## Determination of the pressure that sets the minimum direct gap of AlGaBN3 (Cm)

Calculations with rev-vdW-DF2 in VASP determine which pressure brings the minimum direct gap of AlGaBN3 (Cm) to 2.356 eV, within 0.020 eV. Only the settings 0, 4, 8 and 16 GPa are accessible to the calculations.

The first run, at 0 GPa, gives 2.200 eV. The first run used the outermost setting and gave a value that is too low. Only settings on one side remain, so the next run uses 8 GPa. It gives 2.344 eV. This is within the tolerance of the target, and the search stops after two runs.